### Selecting crystals that contain potassium by their band gap

The aim was to find which of 12 crystals that contain potassium has a band gap of 2.9 eV, within 0.2 eV. Candidates were calculated one after another using PBE in CP2K 2026.2. The geometries come from an earlier relaxation with r2SCAN.

The following table lists the mean atomic mass, which is known for every candidate.

```
candidate    structure  mean atomic mass (u)
KLaZr2O6        P4/mmm                 45.64
KSi2BO6     P2_12_12_1                 20.21
KLaHf2O6        P4/mmm                 63.10
KSn2BiO6         Fm-3m                 58.15
K3Ta3B2O12       P-62m                 43.69
KAu5            P6/mmm                170.66
KHf2BiSe6       P4/mmm                107.89
KN3             I4/mcm                 20.28
KMgBi           P4/nmm                 90.79
K3VO4            I-42m                 29.03
K4ZnAsP            R3m                 46.81
KTi2BiO6         Fm-3m                 43.98
```

In earlier results for crystals that contain potassium, crystals whose mean atomic mass is higher mostly have a smaller band gap. We rely on this trend when selecting candidates. The first candidate was K4ZnAsP, with a band gap of 0.9 eV. To raise the result, the next candidate needed a lower mean atomic mass. KSi2BO6, with 20.21 u, gave 5.6 eV. A linear estimate based on the last two results points to a mean atomic mass of about 35.49 u. The next candidate was therefore K3VO4, at 29.03 u, which gave 3.8 eV. With the result above the target, we turned to KTi2BiO6, whose mean atomic mass of 43.98 u is higher. It yielded 1.3 eV. Drawing a straight line through the last two results gives a mean atomic mass of about 34.41 u for the target. We chose K3Ta3B2O12, at 43.69 u, and obtained 2.7 eV. It is therefore the crystal that was looked for. The search required five runs.